## Finding a crystal with a given work function among films that contain gold

The question is which of 11 films that contain gold has a work function of 3.0 eV within 0.1 eV. To answer it, we calculate the work function with LDA in SIESTA, taking the candidates one by one.

Earlier calculations provide the mean nearest-neighbour distance for each of the candidates, and we collect these values in the table that follows.

| candidate | crystal structure | film | mean nearest-neighbour distance (Å) |
|---|---|---|---|
| ZnAuPd2(101) | – | 9 Å, Au at the surface | 2.54 |
| CuAuSb2(10-10) | – | 11 Å, Sb at the surface | 2.67 |
| MgAu(110) | CsCl type | 11.5 Å | 2.77 |
| Li2AuPt3(11-20) | – | 8 Å, Au at the surface | 2.56 |
| Ag3Au2(0001) | R-3m | 11.8 Å | 2.85 |
| NiCu4Au2(001) | – | 8 Å, Au at the surface | 2.46 |
| Ca2Au2Pb(100) | P4/mbm | 7.9 Å | 2.93 |
| Cu3Au3Si2(100) | – | 7 Å, Au at the surface | 2.47 |
| InAgAu(11-20) | R3m | 6.2 Å | 2.76 |
| Cu3Au3Pb2Sb4(10-10) | – | 11 Å, Pb at the surface | 2.68 |
| Cu3Au(111) | Cu3Au type | 8.6 Å | 2.55 |

Our choice is guided by earlier results for films that contain gold, in which a larger mean nearest-neighbour distance mostly went along with a smaller work function. Beginning with NiCu4Au2(001), we find a work function of 5.3 eV. As the last result is too high, we pick Ca2Au2Pb(100), whose mean nearest-neighbour distance of 2.93 Å is larger, and find 3.0 eV. The result lies close enough to the target of 3.0 eV, and this crystal is therefore the one sought.